Setting the pressure of SiO2 (rutile) by biaxial strain in the plane normal to [001]

At what biaxial strain in the plane normal to [001] does the pressure of SiO2 (rutile) come to −4.56 GPa, to within 0.20 GPa? I looked for it with r2SCAN, run in the unnamed plane-wave code. I can only run it at -2.45, +1.06, +1.25, +1.56 and +4.78 %.

I started at +1.06 %. That gives −3.64 GPa. The current value is too high. The relevant fact here is that stretching a crystal lowers the pressure in it. Following it, the next setting is +1.25 %. That run gives −4.23 GPa. The change went the right way but fell short. Going on to +4.78 % gives −12.07 GPa. The results at +1.25 % and +4.78 % bracket the target. The next run was at +1.56 %, in between, and gives −5.15 GPa. So there is no setting that works. −4.56 GPa lies between what +1.25 % and +1.56 % give, and they are adjacent. Both results are outside the tolerance. Of the two, +1.25 % is closer at −4.23 GPa. A straight-line estimate gives about +1.36 % for the target.

I have put every run in the table below, in order.

| strain (%) | pressure (GPa) |
|---|---|
| 1.06 | −3.64 |
| 1.25 | −4.23 |
| 4.78 | −12.07 |
| 1.56 | −5.15 |